Adjusting biaxial strain in the (0001) plane to set the density of MgZnO2 (R-3m)

The question was at which biaxial strain in the (0001) plane the density of MgZnO2 (R-3m) reached 5.56 g/cm³, within 0.02 g/cm³. It was answered with r2SCAN calculations in VASP. Runs were available for -4.5, -3, -1.5 and 0 %, and only for these.

A first run was made at 0 %. It gave 5.31 g/cm³. The result up to this point was too low, and stretching a crystal usually lowers its density. The search accordingly moved to -1.5 %, where the value was 5.43 g/cm³. A straight line through the last two runs reached the target at about -3.1 %. The nearest available setting was -3 %, which gave 5.55 g/cm³. This lay close enough to 5.56 g/cm³, and the search was ended after three runs.